The task is to find, among 11 crystals of four elements, one with a minimum direct gap of 1.945 eV, within 0.100 eV. Candidates are calculated one by one with LDA in Quantum ESPRESSO 7.5. The table lists the mean nearest-neighbour distance of each candidate from earlier calculations.

| candidate | structure | mean nearest-neighbour distance (Å) |
|---|---|---|
| Ba2ZrSnO6 | Fm-3m | 2.23 |
| Li3Zn2SbO6 | C2/m | 2.04 |
| Sc2TiGeO6 | R3 | 1.98 |
| ScGa2InN4 | P-42m | 1.99 |
| HfTiGeO6 | P3m1 | 2.02 |
| SiGeSn2O8 | I-4 | 1.77 |
| BaCuSeF | P4/nmm | 2.53 |
| Na2CdSe2O6 | R-3m | 1.87 |
| ZnAlGaO4 | R3m | 1.91 |
| HgPbSeS | P3m1 | 2.63 |
| YScInN3 | Imm2 | 2.26 |

For crystals of four elements, mean nearest-neighbour distance and minimum direct gap mostly move in opposite directions in earlier results. A larger mean nearest-neighbour distance thus points to a smaller minimum direct gap. This rule is limited to crystals of four elements.

HgPbSeS is calculated first and gives 0.713 eV. Since the result is too low, the next choice is YScInN3, with a smaller mean nearest-neighbour distance of 2.26 Å. The calculation gives 1.422 eV. The last two results, joined by a straight line, suggest a mean nearest-neighbour distance of about 1.99 Å. Next is ScGa2InN4, whose mean nearest-neighbour distance of 1.99 Å comes nearest. It gives 2.007 eV. This crystal is the one we were looking for. The search ends after three runs.